This search looks for the biaxial strain in the (0001) plane at which the maximum atomic spin moment of FeCo6 (R-3m) comes to 2.161 μB, within 0.010 μB, using PBEsol in the unnamed code. Our setup supports runs at -0.75, 0, +0.75 and +1.5 % only.

We start at 0 % and obtain 2.253 μB.

The value lies above the target. A single run gives no direction, so we try -0.75 % next and obtain 2.156 μB. That is within the tolerance, which ends the search after two runs.